Exercise: at which biaxial strain in the (001) plane does the density of Ru3WO8 (Pmmm) reach 8.20 g/cm³, within 0.01 g/cm³? Calculations with LDA in SIESTA answer this. Only the settings -0.5, 0, +0.5 and +1 % can be used for runs.

Run 1, at +0.5 %, gives 8.15 g/cm³.
So far the result is too low, and stretching a crystal usually lowers its density. This points to -0.5 %, which gives 8.26 g/cm³.
A linear estimate gives about +0.05 %. The nearest setting that can be run is 0 %. It gives 8.20 g/cm³.
This is within the tolerance, and the search stops here, after three runs.